Calculations with r2SCAN in VASP are used to determine the pressure at which Pt (fcc) reaches a Fermi velocity of 4.43 ×10⁵ m/s, allowing a deviation of 0.01 ×10⁵ m/s. Calculations are available only at 0, 3, 6 and 12 GPa, so the answer can be given only in terms of these settings.

Starting at 0 GPa, the first run returns 4.36 ×10⁵ m/s. With the first run at one end of the range producing a value that was too low, only settings lying on one side were left to examine. Of these, 6 GPa came next, and the result was 4.49 ×10⁵ m/s.

A linear estimate based on the last two runs puts the target near 3.2 GPa. Since the closest setting available is 3 GPa, the run is made there, with a result of 4.43 ×10⁵ m/s. This lies within the tolerance of the target, and the search therefore ends here.

All of the calculations mentioned in this section are gathered in the following table, which preserves the order in which they were made.

\begin{tabular}{lr}
\hline
pressure (GPa) & mean Fermi velocity (×10⁵ m/s) \\
\hline
0 & 4.36 \\
6 & 4.49 \\
3 & 4.43 \\
\hline
\end{tabular}